Problem: at which biaxial strain in the (0001) plane does the volume per atom of NbCrW2N4 (P3m1) reach 10.220 Å³, within 0.030 Å³? I answer this with PET-OMat-S calculations in UPET. For the calculations, I am limited to -2, -1, 0, +1 and +2 %.

I start at -1 %, which gives 9.931 Å³. 0 % is the next setting I try, because the value is too low and stretching a crystal usually gives it more volume. It yields 10.084 Å³. A linear estimate from the last two runs puts the target at about +0.9 %. I use the nearest setting, +1 %, and obtain 10.236 Å³. This satisfies the tolerance, so no further run is needed.